## Share of I replaced by Br as a handle on the density of BiI (C2/m)

The goal is a density of 6.760 g/cm³, within 0.006 g/cm³, for BiI (C2/m). The setting to adjust is the share of I replaced by Br, and each run uses MACE-MPA-0+D3(BJ) in MACE. For this exercise, the available settings are limited to 0, 25, 50, 75 and 100 %.

The search begins at 0 %, which gives 7.025 g/cm³. Since the starting setting was an extreme one and its result came out too high, the search can only move in one direction. Trying 25 % gives 6.894 g/cm³. Next, a linear estimate from the last two runs gives about 51 %, so the run is made at 50 %. It gives 6.812 g/cm³. From a linear estimate based on the last two runs, the target lies near 66 %. The closest setting we can use is 75 %, giving 6.759 g/cm³. Since this is within the tolerance, no further runs are needed. In total the search took four runs.